Question: which of 14 crystals that contain gallium has a band gap of 1.8 eV, within 0.1 eV? The band gap is calculated with LDA in GPAW, one candidate at a time.

Earlier calculations already provide the formation energies of the candidates, shown here:

```
candidate	formation energy (eV/atom)
Ga2In2Se3S (P3m1)	-0.53
TiNbGa2 (Pmmm)	-0.43
MgZnGaAgS4 (I-4)	-0.90
Al5GaAsPN4 (P3)	-0.89
ScAlGaN3 (P3m1)	-1.36
GaBiSO6 (P312)	-1.57
AlGaIn2B2As6 (Cm)	-0.05
GaFeAg2Te4 (I-4)	-0.02
NaGaF4 (R-3m)	-2.78
GaCuSe2 (I4_1/amd)	-0.28
LiGaSeS (I2_12_12_1)	-1.00
Al5GaN6 (P3m1)	-1.53
GaAlAs2 (P3m1)	-0.38
Al3Ga2SbAs2P2 (Cm)	-0.37
```

For crystals that contain gallium, earlier results suggest that the band gap is mostly smaller where the formation energy is higher, so the choice follows the formation energy.

First candidate: AlGaIn2B2As6, with a band gap of 0.2 eV. Since the result falls short of the target, the next candidate is chosen with a lower formation energy. This is MgZnGaAgS4, with a formation energy of -0.90 eV/atom, and its calculation yields 1.8 eV. This crystal is the one the search was looking for.